Locating a target maximum atomic spin moment among crystals of three elements

The search is for a crystal among 12 crystals of three elements whose maximum atomic spin moment is 2.26 μB, within 0.20 μB. Candidates are calculated one at a time with PBE+U in VASP 6.6.1. Earlier calculations give the volume per atom of each candidate, as listed below.

```
candidate,volume per atom (Å³)
GdRu4Sn6 (I-42m),21.55
Eu3In4Ir4 (I-43m),25.01
Gd3Fe3Pb4 (I-43d),24.51
CaVF5 (C2/c),15.17
Fe4Sb2O9 (Cc),11.81
Gd3TiSb5 (P6_3/mcm),25.96
CrNi2O5 (Cmcm),10.89
LaGdB12 (P4/mmm),10.08
CdNi2O4 (I4_1/amd),11.47
MnGa4O7 (Cmcm),13.27
EuPt2C2 (Fddd),15.13
KNi3F7 (Imma),12.73
```

The choice of candidates rests on earlier results for crystals of three elements: in these, a larger volume per atom usually comes with a larger maximum atomic spin moment.

1. The search starts with GdRu4Sn6, which gives 6.92 μB.
2. The value exceeds the target, so the search moves to a smaller volume per atom, taking CrNi2O5 (10.89 Å³). Its result is 2.21 μB.

The result agrees with 2.26 μB within the tolerance, which identifies this crystal as the one sought.